Which of the films with (110) faces has the electron affinity we need

Which of these 12 films with (110) faces has an electron affinity of 2.7 eV, to within 0.1 eV? We work through them one at a time with PBEsol in GPAW 26.7.0.

For each candidate, the mean nearest-neighbour distance is known from earlier calculations and is given in the following table.

```
candidate     crystal structure    film  mean nearest-neighbour distance (Å)
CsI(110)              CsCl type  12.7 Å                                 3.86
SnS(110)              rock salt   8.1 Å                                 2.63
BAs(110)            zinc blende  16.9 Å                                 2.05
InBi(110)           zinc blende   4.7 Å                                 2.87
Ta2O5(110)                 C2/c   9.1 Å                                 1.89
SnPbTe2(110)             P4/mmm   6.4 Å                                 2.93
SrTe(110)             rock salt  14.0 Å                                 3.24
Sn2SeS3(110)               Imm2  15.7 Å                                 2.56
CaYAsS(110)              P4/mmm   8.5 Å                                 2.81
RbCl(110)             CsCl type   8.2 Å                                 3.34
Mg2CdO3(110)             I4/mmm   8.9 Å                                 2.13
InN(110)            zinc blende   5.3 Å                                 2.08
```

Among films with (110) faces, a larger mean nearest-neighbour distance mostly goes with a smaller electron affinity, according to earlier results. This tells us where to look first. The first candidate is SnPbTe2(110). Its electron affinity comes out as 3.4 eV. To bring the value down we choose a larger mean nearest-neighbour distance: SrTe(110) has 3.24 Å and gives 2.7 eV. That meets the target of 2.7 eV within the tolerance, and the search stops here.